Using RPBE in SIESTA, I compute the mean nearest-neighbour distance of one candidate after another among 13 crystals of three elements until one is at 2.1293 Å to within 0.0500 Å.

The table below gives the mean atomic mass of each candidate, which I already had.

```
candidate         structure  mean atomic mass (u)
NbWMo2                 Imm2                117.16
BaTiO3     cubic perovskite                 46.64
CdPb2Se3              P-3m1                127.29
ZrNbN2               P4/mmm                 53.04
TiSiO4                 P321                 23.32
CaRuO3     cubic perovskite                 37.83
TiGe3O8                Cmmm                 32.81
Al4NiPt                I422                 60.28
BaAgBi             P6_3/mmc                151.39
TiWO5                    Pm                 44.53
Ni3IrSn4                R3m                105.39
Ta3SbO10               Pmm2                 58.90
ZrMoN2                P-3m1                 53.80
```

Among crystals of three elements, a higher mean atomic mass has mostly gone with a larger mean nearest-neighbour distance in earlier results, so I let that guide the choice.

Starting with TiSiO4, I get a mean nearest-neighbour distance of 1.7148 Å.

That falls short, so I went to a higher mean atomic mass with Al4NiPt (60.28 u): 2.5799 Å.

A straight line through the last two results puts the target at a mean atomic mass of about 41.03 u. Among those left, CaRuO3 comes nearest (37.83 u), and it gives 2.1437 Å.

Good enough: this crystal meets the target, and it took three runs.